Volume per atom of Zr2Si3Sn2C3 (P3m1) as a function of pressure

The aim is to find the pressure at which the volume per atom of Zr2Si3Sn2C3 (P3m1) reaches 15.475 Å³, within 0.040 Å³. Calculations with PBEsol in GPAW 26.7.0 are used to answer this. Because the runs were restricted to 0, 2, 4 and 6 GPa, intermediate settings are not considered here.

Starting at 0 GPa, the calculation returns 16.199 Å³. It is known that pressure lowers the volume per atom. With the current value too high, the search therefore continues at 4 GPa, where the result is 15.698 Å³. From a straight line through the latest two points, the target is expected at about 5.8 GPa. The next run therefore uses 6 GPa, the closest available setting, and yields 15.475 Å³. Since the target of 15.475 Å³ is met within the tolerance, the search stops here.